At which thickness of a film with (001) faces does the band gap of KF (rock salt) come to 5.23 eV, within 0.01 eV? We determine this with TPSS in VASP 6.6.1. The crystal structures come from an earlier relaxation with PBE. The available settings are 5.4, 8.1, 10.8 and 13.5 Å, and no others.

A first calculation at 10.8 Å gives 5.35 eV.

This lies above the target, and a single run does not show which way to go, so we make a second run at 5.4 Å, which gives 5.23 eV.

The value falls within the tolerance, and the search concludes here.